# A target ionisation energy among films with (010) faces

An ionisation energy of 6.1 eV, within 0.1 eV, is sought among 12 films with (010) faces. Candidates are calculated one after another with HSE06@PBE in GPAW 26.7.0. The geometries come from an earlier relaxation with PBE.

Earlier calculations give the band gap of each candidate. The table below lists them.

| candidate | crystal structure | film | band gap (eV) |
|---|---|---|---|
| GaAlN2(010) | Cm | 7.9 Å | 3.325 |
| Ga6As5P(010) | Cm | 12.1 Å | 1.608 |
| NaNO2(010) | Imm2 | 8.2 Å | 3.742 |
| MgZnO2(010) | Pmc2_1 | 11.4 Å | 3.749 |
| SnSiO4(010) | Cmmm | 13.0 Å | 3.069 |
| Al2GaAsP2(010) | Imm2 | 11.8 Å | 1.761 |
| Cs3RbAg2Au6Se6(010) | – | 11 Å, Ag at the surface | 1.905 |
| Zr2SO3(010) | – | 10 Å, S at the surface | 3.604 |
| Al2GaIn2P5(010) | Cm | 4.0 Å | 2.734 |
| ZnCd2Se2S(010) | Cm | 4.2 Å | 2.981 |
| Ge2SnTe2S(010) | Cm | 4.2 Å | 1.510 |
| GeSn2Te2Se(010) | P2_1/m | 6.5 Å | 0.946 |

The search was guided by earlier results for films with (010) faces. In these, the ionisation energy is mostly higher where the band gap is larger. The first candidate is Ga6As5P(010). Its ionisation energy is 5.3 eV. This is too low. A crystal with a larger band gap is next. This is Al2GaAsP2(010), with a band gap of 1.761 eV. It gives 5.7 eV. The value is too low. The search moves to a larger band gap. Cs3RbAg2Au6Se6(010), with 1.905 eV, gives 5.2 eV. For Cs3RbAg2Au6Se6(010), the value went the wrong way. So the band gap alone does not decide the result. The search goes on. Since the result is too low, we choose a crystal with a larger band gap. This is Al2GaIn2P5(010), at 2.734 eV. Its result is 6.1 eV. This crystal is the one sought. The search needed four runs in total.